Our task is to find the strain along [0001] under uniaxial stress that brings the density of YAlO3 (R-3c) to 5.312 g/cm³, within 0.009 g/cm³. Each trial is a calculation with PET-OMat-S, run in UPET. Only a fixed set of settings can be run: -3.6, -2.4, -1.2 and 0 %.

At -1.2 %, the starting point, the value comes out as 5.296 g/cm³.

Here the result is too low. Since stretching a crystal usually lowers its density, we can tell where to look rather than guess. The next run uses -2.4 %, and it yields 5.339 g/cm³.

The settings -2.4 % and -1.2 % are neighbours, and the target of 5.312 g/cm³ lies between their results. Neither result is within the tolerance, though. The closest is -1.2 %, with 5.296 g/cm³. A straight line between the two results reaches the target at about -1.6 %.